### Finding the biaxial strain in the (001) plane that gives SrAuSi3 (I4mm) a chosen density

We look for the biaxial strain in the (001) plane at which the density of SrAuSi3 (I4mm) reaches 6.344 g/cm³, within 0.008 g/cm³, using PBEsol in the unnamed code. The available settings are 0, +0.75, +1.5 and +2.25 %, and runs are limited to these.

Starting at 0 %, the calculation yields 6.451 g/cm³. It is known that stretching a crystal usually lowers its density. As the current value is too high, the search moves to +1.5 % and obtains 6.349 g/cm³. That is close enough to the target of 6.344 g/cm³, and the search stops here.